Crystals that contain silicon: selection by density

Goal: a density of 2.97 g/cm³, within 0.10 g/cm³, among 14 crystals that contain silicon. Method PBEsol, program unnamed, one crystal per run.

Known mean atomic mass for all candidates:

```
candidate    structure  mean atomic mass (u)
TiSi2             Fddd                  34.7
SiS2            rutile                  30.7
SiSnP2           I-42d                  52.2
Pd6SiGe2         P-62m                  90.2
Ti3NbSi2Ge2       Pmmm                  54.7
ZnSiAs2          I-42d                  60.8
NbSi3O8           Cmmm                  25.4
Ti3NbSi4          Pmm2                  43.6
TiTaV2Si4         Pmm2                  55.4
NiSi          P6_3/mmc                  43.4
ZrSi3Ge2N8          Cc                  30.9
Li2SiF6           P321                  17.3
GeSiC2              Cm                  31.2
NbSiC2             R3m                  36.3
```

The choice of candidates relies on earlier results for crystals that contain silicon, in which a higher mean atomic mass has mostly come with a higher density. The first candidate, ZrSi3Ge2N8, gives 4.22 g/cm³. Too high, so the search moves to a lower mean atomic mass. Li2SiF6, with 17.3 u, gives 2.91 g/cm³. This is the crystal sought. Search closed.